Among 14 crystals of space group I-42d, one with a bulk modulus of 55.1 GPa, within 1.0 GPa, is sought. The bulk modulus is calculated for one candidate after another with WC in SIESTA. Values of the mean nearest-neighbour distance, obtained in earlier calculations, are given for each candidate in the following table.

```
candidate  mean nearest-neighbour distance (Å)
ZnSnSb2                                 2.7028
MgGeAs2                                 2.5054
InAgS2                                  2.5010
AgInTe2                                 2.7831
ZnSnAs2                                 2.5027
CdSnSb2                                 2.8205
GaAgTe2                                 2.6760
GaCuTe2                                 2.5937
InAlSb2                                 2.7145
MgSnAs2                                 2.6324
GaCuSe2                                 2.4215
ZnGeAs2                                 2.4507
AlInAs2                                 2.5127
ZnSiAs2                                 2.3954
```

For crystals of space group I-42d, a larger mean nearest-neighbour distance has mostly been found together with a lower bulk modulus. The next candidate is chosen on this basis. InAlSb2 is calculated first and yields 49.2 GPa. As the value is too low, MgSnAs2 is calculated next, its mean nearest-neighbour distance being smaller at 2.6324 Å. The result is 50.6 GPa. Too low a value is obtained, so the search moves to a smaller mean nearest-neighbour distance. For AlInAs2, with 2.5127 Å, the result is 64.9 GPa. Linear estimation from the last two results gives a mean nearest-neighbour distance of about 2.5947 Å. The nearest remaining candidate, GaCuTe2 (2.5937 Å), is calculated and gives 55.5 GPa. The target value of 55.1 GPa is reached with this crystal, after four runs in total.